The share of Nb replaced by Ta at which HfNb3O8 (Pmmm) attains a prescribed density

The aim is to determine the share of Nb replaced by Ta at which the density of HfNb3O8 (Pmmm) reaches 8.56 g/cm³ to within 0.20 g/cm³. The question is addressed through calculations with SevenNet-0 in SevenNet. Runs were possible at 0, 33.3, 66.7 and 100 % only, and the discussion below is confined to these settings.

A first run is made at 100 %, yielding 9.60 g/cm³. An extreme setting was chosen for the first run, and the result exceeds the target. Consequently the search is confined to one side of the range. The next run, at 33.3 %, returns 7.53 g/cm³.

From the last two runs, a linear estimate gives about 66 %. Of the available settings, 66.7 % lies closest, and it yields 8.55 g/cm³. With this result, the target of 8.56 g/cm³ is met within the tolerance, and the search concludes after three runs.